**Locating a crystal with a specified change in volume per atom among cobalt-doped crystals**

To find a crystal among 14 cobalt-doped crystals with a change in volume per atom of -0.72 %, within 0.08 %, the candidates were calculated one by one with HSE06, using the unnamed code.

For each candidate, the distance to the site's neighbours from earlier calculations is collected in the table below.

| candidate | crystal structure | defect | mean distance to neighbours (Å) |
|---|---|---|---|
| NbN | WC type | Co-doped, cell of 36 atoms | 2.28 |
| LiO | P6_3/mmc | Co-doped, cell of 72 atoms | 2.17 |
| FePt3 | P4/mmm | Co-doped, cell of 32 atoms | 2.72 |
| IrSn2 | fluorite | Co-doped, cell of 24 atoms | 2.67 |
| LaAlO3 | R-3c | Co-doped, cell of 40 atoms | 1.96 |
| ZnS | R3m | Co-doped, cell of 30 atoms | 2.33 |
| SrPdAs | P6_3/mmc | Co-doped, cell of 24 atoms | 2.35 |
| TiRu | CsCl type | Co-doped, cell of 32 atoms | 2.64 |
| Mn2Al | I4/mmm | Co-doped, cell of 27 atoms | 2.42 |
| Ti5Ni4P4 | I4/m | Co-doped, cell of 26 atoms | 2.54 |
| In2Pt | antifluorite | Co-doped, cell of 24 atoms | 2.66 |
| Ag3Pt | Cu3Au type | Co-doped, cell of 32 atoms | 2.87 |
| WN | WC type | Co-doped, cell of 36 atoms | 2.25 |
| Sb | R-3m | Co-doped, cell of 32 atoms | 2.74 |

For cobalt-doped crystals, a larger distance to the site's neighbours had mostly coincided with a smaller change in volume per atom in earlier results, so candidates were selected with this in mind.

The calculation for Co-doped IrSn2, the first candidate, gave -1.18 %. As the result lay below the target, Co-doped TiRu was taken next for its smaller distance to the site's neighbours of 2.64 Å, and it gave -0.69 %. This crystal therefore matched the target of -0.72 %, and the search was complete after two runs.